Finding the share of Zn replaced by Mg that gives ZnO (rock salt) a chosen density

The aim is a density of 3.57 g/cm³ for ZnO (rock salt), within 0.20 g/cm³, and the setting to vary is the share of Zn replaced by Mg. Each run is a PBEsol calculation in SIESTA. Runs are possible at 0, 25, 50, 75 and 100 %, and at no other settings.

The first run, at 75 %, gives 4.39 g/cm³. Too high, then. I do not yet know which way to move, so I try 100 %, which gives 3.51 g/cm³.

That is within the tolerance, so I stop here. For exactly 3.57 g/cm³, interpolation between the runs gives about 98.3 %.